The question is which of 14 crystals that contain tin has a maximum zone-centre phonon frequency without LO shift of 914.6 cm⁻¹, within 30.0 cm⁻¹. The maximum zone-centre phonon frequency without LO shift is calculated for one candidate at a time with SevenNet-l3i5 in SevenNet.

For each candidate, the table below lists the volume per atom from earlier calculations.

| candidate | structure | volume per atom (Å³) |
|---|---|---|
| CuPdPtSn | F-43m | 16.0 |
| Cu2PdSn | Heusler | 15.1 |
| TiSi2SnO8 | I-4m2 | 10.5 |
| Ce2SnO6 | P-3m1 | 12.9 |
| Cu5AuSn6 | C2/m | 20.1 |
| ZnIn2SnO6 | R-3 | 12.9 |
| Ni2CuAuSn4 | P2/m | 19.4 |
| BaSn2PbS6 | P4/mmm | 25.8 |
| Ni2CuSn3 | R-3c | 17.9 |
| CuAuSnBi | P3m1 | 22.8 |
| TiSiSn2O8 | I-4m2 | 11.7 |
| BaLaSn2O6 | R32 | 15.0 |
| InCu5Sn2 | Pmm2 | 16.6 |
| Si2SnC3 | P3m1 | 12.7 |

For crystals that contain tin, earlier results suggest that a larger volume per atom mostly goes with a lower maximum zone-centre phonon frequency without LO shift, and the choice of candidates follows this.

I start with CuAuSnBi, which gives 150.8 cm⁻¹.

Too low, so I pick TiSiSn2O8, whose volume per atom is smaller at 11.7 Å³. Its result is 912.5 cm⁻¹.

That matches the target of 914.6 cm⁻¹, and the search stops after two runs.